Target: a change in volume per atom of 4.59 %, within 0.20 %, among 11 point defects in crystals that contain oxygen. Each candidate is calculated in turn with B3LYP in the unnamed plane-wave code.

The distance to the site's neighbours of each candidate is known from earlier calculations:

| candidate | crystal structure | defect | mean distance to neighbours (Å) |
|---|---|---|---|
| GaInO3 | P6_3/mmc | 7.14% Al | 1.89 |
| TiO2 | Pnma | Hf-doped, cell of 24 atoms | 2.08 |
| In2Ge2O7 | Fd-3m | Si-doped, cell of 44 atoms | 1.81 |
| SnO2 | Pa-3 | Ge-doped, cell of 48 atoms | 1.97 |
| SrTiO3 | I4/mcm | Se-doped, cell of 40 atoms | 2.37 |
| MgGeO3 | R-3 | Na-doped, cell of 40 atoms | 2.25 |
| Ca3SiO | Imma | 12.5% S | 2.62 |
| SrSc2O4 | Cmcm | Lu-doped, cell of 42 atoms | 2.24 |
| Ca3SnO | Pm-3m | Ge-doped, cell of 40 atoms | 3.39 |
| Sr2GeO4 | Ama2 | Ba-doped, cell of 28 atoms | 2.57 |
| Al4Bi2O9 | Pbam | S-doped, cell of 30 atoms | 2.32 |

Earlier results for point defects in crystals that contain oxygen show that those with a larger distance to the site's neighbours mostly have a larger change in volume per atom, which guides the choice.

1. The change in volume per atom of Se-doped SrTiO3, the first candidate, comes out as 7.78 %.
2. To lower the result, GaInO3 with 7.14% Al is chosen for its smaller distance to the site's neighbours of 1.89 Å. It gives -0.45 %.
3. By a straight line through the two latest results, the target lies near a distance to the site's neighbours of 2.18 Å. Lu-doped SrSc2O4, at 2.24 Å, is nearest and gives 1.14 %.
4. Since the value falls short of the target, S-doped Al4Bi2O9 follows, with a larger distance to the site's neighbours (2.32 Å) and a result of 4.50 %.

This lies within tolerance, so this crystal is the one sought.